**Which biaxial strain in the (001) plane gives PdBi2 (I4/mmm) the wanted strain normal to the plane**

For PdBi2 (I4/mmm), we vary the biaxial strain in the (001) plane and calculate the strain normal to the plane with LDA in SIESTA until it meets 3.111 %, within 0.300 %. The search is limited to the settings -2.4, -1.2, +1.2 and +2.4 %.

We start at +1.2 % and obtain -1.474 %.

The value so far is too low. Since a crystal that is stretched in a plane usually gets thinner across it, the search moves to -1.2 %, which gives 1.544 %.

A straight line through the two latest results meets the target near -2.4 %, so the next run uses -2.4 % and returns 3.196 %.

This lies within the tolerance of the target, so the search ends here.